Finding the share of In replaced by Al that gives In4As3P (Pmm2) the wanted Debye temperature

For In4As3P (Pmm2), I'm looking for the share of In replaced by Al that gives a Debye temperature of 293.22 K ± 7.00 K, using PET-OMAD-S in UPET 0.3.1. The runs are limited to the following settings: 0, 25, 50, 75 and 100 %.

Starting at 0 % gives 244.39 K.

First run: an extreme setting, and the value is too low. There is nothing further out in that direction, so the search moves the other way. 50 % gives 291.67 K. Close enough to the target of 293.22 K. Done after two runs.